Finding the share of Y replaced by Al that sets the density of Y3InN4 (Pmmm)

At which share of Y replaced by Al does the density of Y3InN4 (Pmmm) reach 6.3 g/cm³, within 0.1 g/cm³? We answer this with PET-OMAD-S calculations in UPET. Calculations exist for 0, 33.3, 66.7 and 100 % and for no other settings.

Starting at 0 % yields 6.5 g/cm³. The first run used an end setting and gave a value that was too high. Only settings on one side remain. The next is 66.7 %, which gives 5.8 g/cm³.

A straight line through the last two runs reaches the target near 19 %. The closest available setting is 33.3 %, which gives 6.3 g/cm³. This lies within the tolerance of the target. The search took three runs.